### Selection of a crystal with a target Drude plasma energy from crystals that contain carbon

Among 10 crystals that contain carbon, the one with a Drude plasma energy of 4.20 eV, within 0.08 eV, was sought. The Drude plasma energy was calculated for one candidate at a time with PBEsol in GPAW 26.7.0.

Earlier calculations have provided the Fermi velocity for each candidate. These values are given below.

```json
[
  {"candidate": "ZrHfCN", "structure": "P3m1", "mean Fermi velocity (×10⁵ m/s)": 5.103},
  {"candidate": "TiTaCN", "structure": "Pmm2", "mean Fermi velocity (×10⁵ m/s)": 2.622},
  {"candidate": "Hf2CO", "structure": "R-3m", "mean Fermi velocity (×10⁵ m/s)": 7.247},
  {"candidate": "VC", "structure": "rock salt", "mean Fermi velocity (×10⁵ m/s)": 4.747},
  {"candidate": "CrMoC2", "structure": "P-3m1", "mean Fermi velocity (×10⁵ m/s)": 3.030},
  {"candidate": "HfTiCN", "structure": "P3m1", "mean Fermi velocity (×10⁵ m/s)": 4.073},
  {"candidate": "TaMoAsC", "structure": "P3m1", "mean Fermi velocity (×10⁵ m/s)": 3.114},
  {"candidate": "V2GaC", "structure": "R3m", "mean Fermi velocity (×10⁵ m/s)": 3.233},
  {"candidate": "HfNbC2", "structure": "P4/mmm", "mean Fermi velocity (×10⁵ m/s)": 7.076},
  {"candidate": "RuWC", "structure": "R3m", "mean Fermi velocity (×10⁵ m/s)": 3.384}
]
```

For crystals that contain carbon, earlier results indicate that the Drude plasma energy is mostly higher where the Fermi velocity is higher. This was taken into account when the candidates were chosen.

The search was begun with HfTiCN, for which 4.37 eV was obtained.

The target having been exceeded, RuWC was chosen for its lower Fermi velocity of 3.384 ×10⁵ m/s. Its calculation gave 4.23 eV.

The result matches the target of 4.20 eV, and the search among the crystals was ended.